For LaN (rock salt), the lattice parameter a depends on share of N replaced by As. The aim is a value of 6.04 Å, within 0.05 Å. The calculations are done with MACE-MPA-0 in MACE. The settings at which a calculation may be performed are restricted to 0, 25, 50, 75 and 100 %.

The search begins at 0 %. There the value is 5.30 Å.
The first run used a setting at one end of the range. Its result was too low. Only settings on one side remain. The next run uses 25 %. It gives 5.56 Å.
Draw a straight line through the last two results. It meets the target near 71 %. The closest setting is 75 %, which gives 6.02 Å.
The value is close enough to the target. No further runs are needed.